# Which strain along [0001] under uniaxial stress sets the uniaxial stress of HfNbSi2C4 (P3m1) to a given value

For HfNbSi2C4 (P3m1), I searched for the strain along [0001] under uniaxial stress that gives a uniaxial stress of −3.299 GPa within 0.300 GPa, using PET-MAD-S 1.6 in UPET. There are no runs outside -1.5, -0.75, +0.75 and +1.5 %, so intermediate settings cannot be checked.

I began at +1.5 % and got 3.188 GPa. Current result: too high. More stretching needs more tensile stress, so the correction points one way, and +0.75 % is the next run. It gives 1.562 GPa. A straight line through the last two runs hits the target at about −1.49 %. The nearest available setting is −1.5 %, which gives −3.190 GPa. This meets the target within the tolerance. Total: three runs.

For reference, here are the runs in the sequence they were done.

| strain (%) | uniaxial stress (GPa) |
|---|---|
| 1.5 | 3.188 |
| 0.75 | 1.562 |
| −1.5 | −3.190 |